The electron affinity is to be calculated, candidate by candidate, for 10 films with (11-20) faces until one matches 3.681 eV within 0.080 eV. All runs use r2SCAN in the unnamed code. For each candidate, the band gap is known from earlier calculations and is listed below.

| candidate | crystal structure | film | band gap (eV) |
|---|---|---|---|
| MgZn2P2(11-20) | P-3m1 | 5.9 Å | 0.935 |
| K2SeBr2O5(11-20) | – | 12 Å, Se at the surface | 2.666 |
| AlInSbAs(11-20) | P3m1 | 6.5 Å | 1.046 |
| LaAlO3(11-20) | R-3c | 8.0 Å | 4.311 |
| SnPbSe2(11-20) | R-3m | 17.3 Å | 0.784 |
| GaIn2As3(11-20) | P3m1 | 10.7 Å | 1.070 |
| InB3Sb2P2(11-20) | R3m | 3.7 Å | 1.186 |
| CdGeAsP(11-20) | R3m | 8.1 Å | 0.367 |
| Mg3N2(11-20) | R-3c | 8.1 Å | 0.758 |
| GaInSbAs(11-20) | R3m | 4.4 Å | 1.632 |

Prior data on films with (11-20) faces link a larger band gap with a smaller electron affinity in most cases. This relation directs the search.

We start with LaAlO3(11-20), which gives 2.052 eV.

This is too low, so a crystal with a smaller band gap follows: GaInSbAs(11-20), with 1.632 eV. It gives 3.641 eV.

With the target of 3.681 eV met, this crystal is the one sought, found after two runs.